Calculations with PBE in VASP were used to find the biaxial strain in the (100) plane at which ZnGeSn2O4 (Cm) attains a volume per atom of 16.389 Å³, within 0.080 Å³. Only the values -2.4, -1.2, 0, +1.2 and +2.4 % can be sampled in the calculations.

At 0 %, the first calculation yielded 17.099 Å³. The result up to this point was too high. This, together with the fact that stretching a crystal usually gives it more volume, led to -1.2 % being calculated next, and 16.725 Å³ was obtained. By a linear estimate, the target is reached at about -2.3 %. The run at the nearest setting, -2.4 %, yielded 16.365 Å³. This lies within the tolerance, and the search was ended after three runs.

The runs described above are listed in the following table in the order in which they were performed.

| strain (%) | volume per atom (Å³) |
|---|---|
| 0 | 17.099 |
| -1.2 | 16.725 |
| -2.4 | 16.365 |